Question: at which biaxial strain in the (0001) plane does the mean nearest-neighbour distance of FeCuSe2 (P3m1) reach 2.376 Å, within 0.001 Å? Calculations with PET-OMat-S in UPET 0.3.1 are used to find out. Calculations are limited to -1.5, -0.75, 0, +0.75 and +1.5 %.

Run 1, at 0 %, yields 2.372 Å.

So far the value is too low. Known from physics: stretching a crystal usually moves its atoms apart. Next run uses +1.5 % and gives 2.380 Å.

On a linear estimate the target lies at about +0.75 %. The closest setting that can be run is +0.75 %: 2.376 Å.

That is within the tolerance of the target, so the search stops here.